Among 13 crystals that contain lithium, we look for a band gap of 2.6 eV, to within 0.1 eV, running RPBE in SIESTA for one candidate after another. The mean nearest-neighbour distance of each candidate is known from earlier calculations, as listed below.

```
candidate,structure,mean nearest-neighbour distance (Å)
LiTaO3,R-3,1.9809
LiTaO3,R3c,1.9652
Li2PbSbN,P4/mmm,2.4540
LiHf2,I4/mmm,3.0581
LiLa2Rh2,P4/mbm,2.9581
BaLiAs,P-6m2,2.9619
LiPdClO6,P312,1.8382
Na3Li3Sb2,P3m1,2.9957
LiAu4,R-3m,2.8241
LiZrHfBiO6,I-4,2.1802
Ba6NaLiN2,P-6m2,3.0281
Li2TaNbO6,R3,1.9526
LiCo2CuO4,C2/m,1.8820
```

Among crystals that contain lithium, earlier results show that a larger mean nearest-neighbour distance mostly goes with a smaller band gap, and the choice follows this.

1. The first candidate is LiTaO3 (R-3), and its band gap comes out as 4.5 eV.
2. Above target, so the search moves to a larger mean nearest-neighbour distance: Li2PbSbN at 2.4540 Å gives 0.0 eV.
3. Drawing a straight line through the last two points suggests a mean nearest-neighbour distance of roughly 2.1807 Å, so LiZrHfBiO6 (2.1802 Å) is next. It gives 2.0 eV.

Search closed without a match. Based on the results so far and the rule guiding the search, the wanted crystal should have a mean nearest-neighbour distance between 1.9809 Å and 2.1802 Å, but no untried candidate falls in that range. The closest result was that of LiZrHfBiO6, at 2.0 eV.